Target: an electron affinity of 3.46 eV for ZnCd2Se2S (I-4m2), within 0.03 eV. Calculations with HSE06@PBE in GPAW search over thickness of a film with (100) faces. All crystal structures had first been relaxed with r2SCAN. Only the settings 4.2, 6.3, 8.4 and 10.5 Å are available for runs.

Run one: 10.5 Å, with 4.04 eV. The first run used the extreme setting and gave a value that is too high, so only settings on one side remain. The next is 6.3 Å, which gives 3.80 eV.

The step helped but fell short. A run further on, at 4.2 Å, yields 3.46 eV. This is within tolerance of the target, 3.46 eV, and the search ends after three runs.

The runs above, in sequence:

```
thickness (Å)	electron affinity (eV)
10.5	4.04
6.3	3.80
4.2	3.46
```